Calculations with MACE-MPA-0 in MACE are run on one candidate at a time to find which of 12 crystals of space group Amm2 has a bulk modulus of 172.36 GPa, within 5.00 GPa. Earlier calculations give the following volume per atom for each candidate.

```
candidate    volume per atom (Å³)
Al2Ga2Sb3P                   27.3
Ti3CdNi3Si2                  14.1
In2Ag8AuSb                   19.6
Ba2ScTaO6                    14.6
Al4SiSnO10                   10.4
Ti3Co2NiSi3                  13.0
Ni2Pt4Si3                    14.0
FeCoP                        10.8
RuMoSi2Ge2                   14.0
Eu2Al5GaPt2                  20.1
MnFeNi5Pd                    12.0
CaZn2CdO4                    15.4
```

Earlier results for crystals of space group Amm2 show that those with a larger volume per atom mostly have a lower bulk modulus, which guides the choice.

1. Candidate one is FeCoP: 197.88 GPa.
2. The last result is too high, so a crystal with a larger volume per atom comes next: Ti3Co2NiSi3, at 13.0 Å³. It gives 184.15 GPa.
3. A straight line through the last two results puts the target at a volume per atom of about 14.9 Å³. Of those left, Ba2ScTaO6 comes nearest (14.6 Å³) and gives 124.71 GPa.
4. As the value is below the target, Ni2Pt4Si3 is chosen next for its smaller volume per atom of 14.0 Å³. It yields 172.53 GPa.

The search ends with this crystal, which meets the target after four runs.